Among 8 crystals that contain oxygen, one with a shear modulus of 85.3 GPa, within 2.0 GPa, was sought. Candidates were calculated one after another with SevenNet-l3i5 in SevenNet.

Each candidate's formation energy, as obtained in earlier calculations, is given in the following table.

```
candidate           formation energy (eV/atom)
BaHf2PbO6 (Pmm2)                         -2.97
ScZn2Al2InO8 (Pm)                        -2.38
HfRuPb2O6 (C2/m)                         -1.76
RbCOF3 (P2_1/c)                          -2.05
Ba2SrZr3O9 (P-3m1)                       -3.22
BaCaZr2O6 (Pmm2)                         -3.18
SiGeSnO6 (P1)                            -1.90
LaTaS2O2 (R-3m)                          -1.86
```

The search drew on earlier results for crystals that contain oxygen, in which a higher formation energy mostly coincided with a lower shear modulus.

1. For ScZn2Al2InO8, the first candidate, the result was 61.8 GPa.
2. Since the value fell short of the target, BaHf2PbO6 was chosen for its lower formation energy of -2.97 eV/atom. Its result was 76.3 GPa.
3. Too low. A lower formation energy was sought, and BaCaZr2O6, at -3.18 eV/atom, gave 58.5 GPa.
4. The result for BaCaZr2O6 moved away from the target, against the rule of thumb, so the formation energy was not all that counted. The search continued. Since the value fell short of the target, Ba2SrZr3O9 was chosen for its lower formation energy of -3.22 eV/atom. Its result was 85.4 GPa.

It matched 85.3 GPa within the tolerance, which identified it as the crystal looked for. The search took four runs.